## Selecting one of the crystals of space group Pm by its mean nearest-neighbour distance

Which of 14 crystals of space group Pm has a mean nearest-neighbour distance of 2.47 Å, within 0.03 Å? The mean nearest-neighbour distance is calculated one candidate at a time with PET-OMAD-S+D3(BJ) in UPET.

The candidates and their known mean atomic mass are listed here.

```
candidate       mean atomic mass (u)
AlInBiP                         95.4
AlInAsP                         61.9
AlInSbP                         73.6
Zr3HfPb4S12                     83.3
ZrSi5N8                         24.6
W4Se7S                         110.0
YAlGa2N4                        38.9
Al2In4B2Sb3As5                  79.7
Al4AsP3                         34.5
ZnCd3Se4                        89.8
MgZn2CdS4                       49.5
SiGe5N8                         35.9
ScAl3Ga4N8                      32.3
Mg2SiSnN4                       31.4
```

The choice is guided by earlier results for crystals of space group Pm. In these, the mean nearest-neighbour distance is mostly larger where the mean atomic mass is higher. The first candidate is MgZn2CdS4. Its mean nearest-neighbour distance comes out at 2.34 Å. Too low. Next is AlInAsP, whose mean atomic mass is higher at 61.9 u. The result is 2.42 Å. From a straight line through the last two points, the target lies near a mean atomic mass of 69.7 u. We take AlInSbP, at 73.6 u, and get 2.49 Å. That is within the tolerance, so this crystal is the one sought. The search took three runs.